**Exercise: the strain along [001] under uniaxial stress that gives NiGe (Pnma) a chosen uniaxial stress**

The uniaxial stress of NiGe (Pnma) is to reach -2.54 GPa, within 0.20 GPa, by a suitable choice of strain along [001] under uniaxial stress. Calculations with r2SCAN+rVV10 in the unnamed code find it. The search is restricted to -2, -1, +1 and +2 %, since no other settings can be run.

We begin at +1 % and obtain 1.19 GPa.

Because more stretching needs more tensile stress, a result that is too high calls for -1 % next. It gives -1.25 GPa.

By a straight line through the last two runs, the target lies at about -2.1 %. Running -2 %, the closest available, yields -2.54 GPa.

This is within the tolerance, and the search stops here, after three runs.